# Selection of a crystal with a prescribed bulk modulus from crystals that contain antimony

The question considered is which of 12 crystals that contain antimony reaches a bulk modulus of 32.9 GPa, with a tolerance of 2.0 GPa. The bulk modulus is computed candidate by candidate, with rev-vdW-DF2 in VASP.

The table below lists, for each candidate, the formation energy obtained in earlier calculations.

| candidate | structure | formation energy (eV/atom) |
|---|---|---|
| Sb2TeSe4 | C2/m | −0.105 |
| BiSbTe3 | R3m | −0.175 |
| Sb2Te3Se2 | Cm | 0.002 |
| Sb2Te2Se3 | C2/m | −0.047 |
| AlGaSbP | Pmm2 | −0.267 |
| Sb2Te2Se | Cm | −0.176 |
| B2SbN3 | P6_3/mcm | −0.404 |
| B3SbN2 | R32 | −0.369 |
| Sb2Te5 | C2/m | 0.028 |
| Sb4TeSe5 | Cm | −0.254 |
| B3SbN2 | P31m | −0.250 |
| AlGaSbAs | Pmm2 | −0.242 |

The search draws on a tendency seen in earlier results for crystals that contain antimony, where those with a higher formation energy mostly have a lower bulk modulus.

For B3SbN2 (R32), the first crystal calculated, the bulk modulus is 52.9 GPa. As the result exceeds the target, the next candidate should have a higher formation energy. AlGaSbP, with −0.267 eV/atom, yields 62.0 GPa. Against the guiding tendency, the value for AlGaSbP is further from the target. The search continues, taking this into account, since the formation energy is not decisive on its own. As the result exceeds the target, the next candidate should have a higher formation energy. Sb2Te2Se, with −0.176 eV/atom, yields 34.0 GPa. As the result falls within the tolerance, this crystal is the one the search was for.